**Search among crystals of space group R-3 that contain oxygen for a target band gap**

Task: find which of 12 crystals of space group R-3 that contain oxygen has a band gap of 1.480 eV, within 0.100 eV. The band gap is calculated for one candidate at a time with PBE+U in SIESTA. The crystal structures were relaxed with PBE beforehand. Candidates and their known mean atomic masses:

| candidate | mean atomic mass (u) |
|---|---|
| La2MgTiO6 | 44.60 |
| La2TiPbO6 | 62.89 |
| MnSnO3 | 44.33 |
| CaLa2TiO6 | 46.18 |
| ZrMnO3 | 38.83 |
| Li2NbVO6 | 25.37 |
| TiMnO3 | 30.16 |
| La2TiZnO6 | 48.71 |
| Li2TaNbO6 | 38.37 |
| Ca2LaFeO6 | 37.09 |
| HfMnO3 | 56.29 |
| Li2NbBiO6 | 41.18 |

For crystals of space group R-3 that contain oxygen, earlier results link a higher mean atomic mass to a mostly larger band gap. The next candidate is chosen on that basis. The search begins with La2MgTiO6, for which the result is 3.523 eV. This is too high, so a crystal with a lower mean atomic mass is next: TiMnO3, with 30.16 u. It gives 2.537 eV. The value exceeds the target. Next is Li2NbVO6, which has a lower mean atomic mass (25.37 u). Result: 1.477 eV. That matches the target of 1.480 eV, so this crystal is the one sought. The search is complete after three runs.